The task: among 11 crystals that contain lead, find one with a formation energy of -0.732 eV/atom, within 0.100 eV/atom. Each candidate is calculated in turn with SevenNet-0 in SevenNet.

From earlier calculations, we already have the volume per atom for each candidate:

```
candidate,structure,volume per atom (Å³)
Pb2P2O7,Fd-3m,11.64
Sr2HfPbO6,Amm2,15.01
Pb2Sb2O7,Fd-3m,14.53
ZrAl2PbSe6,I-42m,22.94
Nb6GaPb,Pm-3,18.46
SiSnPbC,Cm,23.41
Cu2PbO2,C2/c,15.49
La2Cu2PbO6,I4/mmm,13.83
YGaPb,P-62m,25.12
ZrHfPb2O6,P4/mmm,14.63
MgSn3PbTe2Se3,Cm,29.21
```

The choice is guided by earlier results. In crystals that contain lead, a larger volume per atom mostly comes with a higher formation energy.

The first candidate is Pb2P2O7. Its formation energy comes out at -1.100 eV/atom. This falls short. A larger volume per atom should help, so La2Cu2PbO6 is tried. Its volume per atom is 13.83 Å³, its result -1.945 eV/atom. For La2Cu2PbO6, the value went the wrong way. So volume per atom alone does not decide the result. We continue. Because the last result falls short of the target, ZrAl2PbSe6 is taken next for its larger volume per atom of 22.94 Å³. Its result is -0.656 eV/atom. It meets the tolerance. This crystal is the answer, found after three runs.